# Finding a chosen ionisation energy among films with (001) faces

Here we look for a crystal among 13 films with (001) faces with an ionisation energy of 6.8 eV, within 0.2 eV, calculating the ionisation energy with PBEsol in SIESTA candidate by candidate. The structures used here come from an earlier relaxation with r2SCAN. Earlier calculations already give the band gap for every candidate, as listed here.

| candidate | crystal structure | film | band gap (eV) |
|---|---|---|---|
| Ta2O5(001) | C2/c | 5.4 Å | 2.7 |
| LuVO4(001) | I4_1/a | 5.5 Å | 3.0 |
| MgH2(001) | rutile | 13.5 Å | 3.2 |
| Y2HfO5(001) | Cmcm | 5.4 Å | 2.9 |
| Sr2PdO3(001) | Immm | 12.7 Å | 0.2 |
| MgZnO2(001) | I4_1/amd | 10.6 Å | 1.6 |
| AgReO4(001) | I4_1/a | 5.7 Å | 2.0 |
| Sc2AlN3(001) | I4/mmm | 6.5 Å | 0.6 |
| NaSb(001) | P2_1/c | 5.5 Å | 1.2 |
| TaInO4(001) | P2/c | 10.3 Å | 2.6 |
| HfTiO4(001) | C2/m | 19.4 Å | 3.1 |
| Cu2S(001) | P4_32_12 | 7.8 Å | 1.1 |
| ZnSb(001) | Pbca | 8.1 Å | 0.7 |

The choice here is guided by earlier results for films with (001) faces, where a larger band gap has mostly come with a higher ionisation energy. First up is LuVO4(001), with a result of 7.3 eV. That is above the target. Next comes Ta2O5(001), with a smaller band gap of 2.7 eV, and it gives 7.3 eV. That is too high, so the next candidate has a smaller band gap: TaInO4(001), with 2.6 eV. It gives 6.6 eV. This crystal is within the tolerance, and the search is complete.